**Screening crystals that contain aluminium for a target longitudinal speed of sound**

Aim: find among 14 crystals that contain aluminium one whose longitudinal speed of sound is 6.023 km/s, within 0.040 km/s. Candidates are run one by one with MEAM in LAMMPS. From earlier work, the mean nearest-neighbour distance of each candidate is as follows.

| candidate | mean nearest-neighbour distance (Å) |
|---|---|
| Mg5Al3 (Amm2) | 2.99 |
| AlPt (P2_13) | 2.56 |
| Al2CoNi (Pmma) | 2.46 |
| AlN (NiAs type) | 2.08 |
| Al7Co (P2/m) | 2.70 |
| Al3Co (Cu3Au type) | 2.69 |
| AlNi (P4/mmm) | 2.49 |
| TiAl4Ni (Amm2) | 2.70 |
| Al2CoNi (P2/m) | 2.46 |
| MgAl (R-3m) | 3.01 |
| Al6Co (Immm) | 2.65 |
| Al5CoNi4 (P4/mmm) | 2.48 |
| Al3Co (P-6m2) | 2.57 |
| AlCo (CsCl type) | 2.48 |

The choice is steered by earlier results for crystals that contain aluminium, in which mean nearest-neighbour distance and longitudinal speed of sound mostly move in opposite directions, a larger mean nearest-neighbour distance going with a lower longitudinal speed of sound. Starting with Al2CoNi (P2/m): 6.771 km/s. Too high. Moving to a larger mean nearest-neighbour distance, we try Al3Co (P-6m2) (2.57 Å), which gives 6.397 km/s. The last two results, joined by a straight line, point to a mean nearest-neighbour distance of about 2.68 Å. Running Al3Co (Cu3Au type) (2.69 Å), the nearest remaining, gives 6.845 km/s. Against expectation, Al3Co (Cu3Au type) lands further from the target. Mean nearest-neighbour distance is evidently not the only factor, and the search continues. Since that is too high, Al7Co is run next for its larger mean nearest-neighbour distance (2.70 Å). It gives 6.599 km/s. As the result is above the target, the next candidate should have a larger mean nearest-neighbour distance. Mg5Al3, at 2.99 Å, comes out at 6.033 km/s. That matches the target of 6.023 km/s. Search closed after five runs.